Finding the biaxial strain in the (100) plane at which GaInAsP (Pm) reaches a target strain normal to the plane

Here the biaxial strain in the (100) plane is varied until the strain normal to the plane of GaInAsP (Pm) comes to -0.9 %, allowing 0.2 % either way. Each run is a PBEsol calculation in VASP. The set of settings is fixed at -3, -1.5, +1.5 and +3 %, and runs outside that set are not possible.

The first calculation is at +3 % and yields -1.6 %. The value so far is too low. Since a crystal that is stretched in a plane usually gets thinner across it, the next setting to try is +1.5 %, which gives -0.8 %. That falls within the tolerance around the target, which ends the search.